### Determination of the strain along [010] under uniaxial stress that gave In5AsP4 (Imm2) the wanted transverse strain

At which strain along [010] under uniaxial stress does the transverse strain of In5AsP4 (Imm2) come to −0.86 %, within 0.08 %? PBE calculations in VASP 6.6.1 were used to find out. The available runs covered -3, -1.5, +1.5 and +3 %, and nothing in between or beyond.

At +1.5 %, the initial run yielded −0.40 %. Because a crystal that is stretched in one direction usually shrinks across it, and because the value so far was too high, the search continued with +3 %. This run gave −0.80 %. That value lay within the tolerance, and the search was closed.